### Screening crystals of space group P31m by maximum zone-centre phonon frequency without LO shift

Goal: among 12 crystals of space group P31m, find one whose maximum zone-centre phonon frequency without LO shift is 654 cm⁻¹ within 20 cm⁻¹. Method: PET-OMAD-S calculations in UPET 0.3.1, one candidate after another. The following table gives the mean nearest-neighbour distance of the candidates, taken from earlier calculations.

| candidate | mean nearest-neighbour distance (Å) |
|---|---|
| Al6PN5 | 1.931 |
| TaWCN | 2.187 |
| ZnHg5Te6 | 2.743 |
| Zn3Hg3TeSe2S3 | 2.421 |
| Mg6Te2SeS3 | 2.515 |
| Mg5ZnTe6 | 2.722 |
| Sc5AlN6 | 2.049 |
| Cd6TeSe2S3 | 2.568 |
| In6PN5 | 2.188 |
| TiTaN | 2.097 |
| Ga6PN5 | 1.983 |
| Ca3Zn2CdSe3S3 | 2.476 |

Among crystals of space group P31m, a larger mean nearest-neighbour distance mostly goes with a lower maximum zone-centre phonon frequency without LO shift, as earlier results show. We use this to choose among the candidates. The first candidate is In6PN5. Its maximum zone-centre phonon frequency without LO shift comes out as 560 cm⁻¹. Too low. Following the rule of thumb, we pick Sc5AlN6, with a smaller mean nearest-neighbour distance of 2.049 Å. The result is 661 cm⁻¹. The value is within the tolerance. This crystal is therefore the one sought, and the search ends after two runs.